Calculations with PBEsol in VASP determine the biaxial strain in the (10-10) plane at which GaN (wurtzite) has a maximum zone-centre phonon frequency without LO shift of 661.5 cm⁻¹, to within 2.0 cm⁻¹. The available settings are limited to 0, +1, +2 and +3 %.

Run 1 at 0 % yields 677.2 cm⁻¹. Run one sat at the edge of the available settings and came out too high. With one side left to search, +2 % is next. Result: 647.1 cm⁻¹. By a linear estimate the target lies at about +1.0 %. The next run is at the nearest available setting, +1 %: 662.3 cm⁻¹. The result lies within tolerance. Total: three runs.

All runs described above are listed below in the order performed.

| strain (%) | max. phonon at Γ, no LO shift (cm⁻¹) |
|---|---|
| 0 | 677.2 |
| 2 | 647.1 |
| 1 | 662.3 |